For Ni7PtSi8 (Cm), the aim is to find the pressure at which the volume per atom comes to 12.650 Å³, within 0.030 Å³, using PBE calculations in VASP 6.6.1. Only the settings 0, 2.5, 5 and 7.5 GPa were available for the runs.

A first run is made at 5 GPa and gives 12.293 Å³. It is known that pressure lowers the volume per atom. With the present value too low, the next run therefore uses 0 GPa, which yields 12.642 Å³. With this value inside the tolerance, the search is complete after two runs.